We look for the pressure at which the volume per atom of ZrHf3 (Pmm2) reaches 22.434 Å³ within 0.020 Å³, and answer this with PET-OMat-S calculations in UPET 0.3.1. The available settings are 0, 0.5, 1 and 2 GPa, and no others.

A first calculation at 2 GPa gives 22.216 Å³.

So far the result is too low, and pressure lowers the volume per atom. The search therefore continues with 0.5 GPa and obtains 22.532 Å³.

The last two runs, joined by a straight line, point to about 0.97 GPa. At 1 GPa, the nearest available setting, the result is 22.424 Å³.

This is close enough to the target of 22.434 Å³, which ends the search after three runs.

For reference, the table below collects every run from the preceding paragraphs in chronological order.

| pressure (GPa) | volume per atom (Å³) |
|---|---|
| 2 | 22.216 |
| 0.5 | 22.532 |
| 1 | 22.424 |